Among 11 sheets that contain arsenic, I wanted to find one with a minimum direct gap of 1.91 eV, allowing 0.20 eV. Rather than calculating all of them, I computed the minimum direct gap with r2SCAN+D3(BJ) in VASP 6.6.1 for one candidate after another. Earlier calculations provide the mean nearest-neighbour distance of every candidate, and I collect them here.

```json
[
  {"candidate": "As2S3", "form": "2 layers", "mean nearest-neighbour distance (Å)": 2.2629},
  {"candidate": "As2Se3", "form": "2 layers", "mean nearest-neighbour distance (Å)": 2.4770},
  {"candidate": "B2AsN", "form": "single layer", "mean nearest-neighbour distance (Å)": 1.5929},
  {"candidate": "GeAs", "form": "single layer", "mean nearest-neighbour distance (Å)": 2.4392},
  {"candidate": "SbAsO4", "form": "2 layers", "mean nearest-neighbour distance (Å)": 1.7456},
  {"candidate": "SbAsI3Cl3", "form": "2 layers", "mean nearest-neighbour distance (Å)": 2.5008},
  {"candidate": "AsPO4", "form": "2 layers", "mean nearest-neighbour distance (Å)": 1.5754},
  {"candidate": "WAsBr", "form": "single layer", "mean nearest-neighbour distance (Å)": 2.5798},
  {"candidate": "AsPTe3", "form": "3 layers", "mean nearest-neighbour distance (Å)": 2.6454},
  {"candidate": "BAs", "form": "single layer", "mean nearest-neighbour distance (Å)": 1.9429},
  {"candidate": "As2O3", "form": "single layer", "mean nearest-neighbour distance (Å)": 1.7815}
]
```

Earlier results for sheets that contain arsenic show that those with a larger mean nearest-neighbour distance mostly have a smaller minimum direct gap. I use this to guide the choice of the next candidate.

The first candidate is AsPO4, with a minimum direct gap of 4.73 eV. Too high. The next choice is therefore As2S3, with a larger mean nearest-neighbour distance of 2.2629 Å. Its result is 2.52 eV. A linear estimate from the last two results places the target near a mean nearest-neighbour distance of 2.4527 Å. The closest remaining candidate is GeAs (2.4392 Å), which gives 1.90 eV. This crystal is the one sought, and three runs were enough to find it.